### Search over share of La replaced by Bi for the mean nearest-neighbour distance of La2ScAlO6 (I4/m)

At which share of La replaced by Bi does the mean nearest-neighbour distance of La2ScAlO6 (I4/m) reach 2.0449 Å, within 0.0004 Å? Calculations with SevenNet-0 in SevenNet 0.13.0 answer this. Values are available at 0, 25, 50, 75 and 100 %. Other settings have no entries.

First run: at 75 %, 2.0401 Å. This is too low. One run does not show which way to go, so a second run is made at 50 %. It gives 2.0450 Å. This is close enough to 2.0449 Å. The search is complete.